# A target volume per atom for CsAuTe (Pmma): search over the biaxial strain in the (001) plane

For CsAuTe (Pmma), a volume per atom of 38.35 Å³ is wanted, within 0.09 Å³. The biaxial strain in the (001) plane that gives it is found from PBEsol calculations in VASP. Only the settings -3.6, -2.4, -1.2 and 0 % are available for runs.

First, −3.6 % is tried. It gives 37.12 Å³.

The present value is too low. The side to search is set by a known relation: stretching a crystal usually gives it more volume. Accordingly −2.4 % is used. It yields 37.60 Å³.

By a linear estimate, about −0.5 % is needed. This is rounded to 0 %. There, 38.55 Å³ is obtained.

The target is bracketed by −2.4 % and 0 %. A setting in between, −1.2 %, is taken. It gives 38.08 Å³.

Between −1.2 % and 0 %, no further settings are available. The target of 38.35 Å³ falls between their results, but neither is within the tolerance. The closer value, 38.55 Å³, is given by 0 %. By a straight line between the two results, the target would be reached at about −0.5 %.